The question addressed here is what strain along [11-20] under uniaxial stress gives MgSn2Pb3Se6 (P3m1) a volume per atom of 27.62 Å³, within 0.02 Å³. It is answered by a sequence of SevenNet-l3i5 calculations in SevenNet. Calculations are available only at the following settings: -2, -1, 0, +1 and +2 %.

A first calculation at -1 % returns 27.71 Å³. So far the result is too high. It is known that stretching a crystal usually gives it more volume. The search therefore moves to -2 %, which yields 27.61 Å³.

This value meets the target of 27.62 Å³ within the tolerance, which concludes the search. If the runs are interpolated, a value of precisely 27.62 Å³ corresponds to a setting of approximately -1.90 %.